Which of the 13 films that contain silicon reaches an electron affinity of 3.48 eV, within 0.06 eV? We answer this by calculating candidates one at a time with PBE in Quantum ESPRESSO 7.5. For each candidate, the band gap is known from previous calculations, as listed below.

```
candidate       crystal structure                    film  band gap (eV)
ZnSiN2(010)                Pna2_1                  12.6 Å           2.45
TiSi3C4(11-20)               P3m1                   6.3 Å           1.10
Si7Ge(010)                   Cmm2         9.5 Å, H-capped           0.74
MgSiO3(100)                  C2/m                  10.4 Å           3.13
BeSiN2(110)                 I-42d                   7.2 Å           2.30
MgSiN2(110)                 I-42d                   4.9 Å           1.95
Y2Si2SO6(110)                   –  11 Å, S at the surface           4.22
Si5PbC6(10-10)               P31m                  14.4 Å           1.57
SiSn(11-20)                  P3m1         6.4 Å, H-capped           1.24
Si2N2O(110)                Cmc2_1                   4.7 Å           3.33
Sc2Si2O7(110)                C2/m                  15.4 Å           3.98
SiSnSeO3(100)                   –  9 Å, Se at the surface           0.46
CuSi2P3(11-20)               P3m1                   3.8 Å           0.86
```

We let earlier results guide the search. For films that contain silicon, those with a larger band gap have mostly shown a smaller electron affinity.

1. Our first calculation was for ZnSiN2(010). Its electron affinity is 3.59 eV.
2. Too high. We therefore moved to a larger band gap and took Si2N2O(110), with 3.33 eV. It yields 3.44 eV.

The result lies close enough to 3.48 eV, which makes this crystal the one we wanted. The search ended after two runs.